## Target maximum zone-centre phonon frequency without LO shift of Sb2Te2Se (single layer): scan in biaxial strain in its plane

For Sb2Te2Se (single layer), the biaxial strain in its plane is varied until the maximum zone-centre phonon frequency without LO shift is within 0.40 cm⁻¹ of 182.26 cm⁻¹. All runs use PBE in VASP 6.6.1. Calculations are available only at -1, -0.5, 0, +0.5 and +1 %.

The first run, at +1 %, gives 173.34 cm⁻¹. Result of the first run, at an extreme setting: too low. Settings on one side are therefore excluded, and 0 % is run next. It gives 178.00 cm⁻¹.

Fitting a straight line to the last two results puts the target near -0.91 %. The run at -1 %, the closest available setting, gives 182.28 cm⁻¹. The result matches 182.26 cm⁻¹ within the tolerance. The search ends after three runs.

The following table lists every run described above, in order of execution.

```
strain (%)  max. phonon at Γ, no LO shift (cm⁻¹)
1                                         173.34
0                                         178.00
-1                                        182.28
```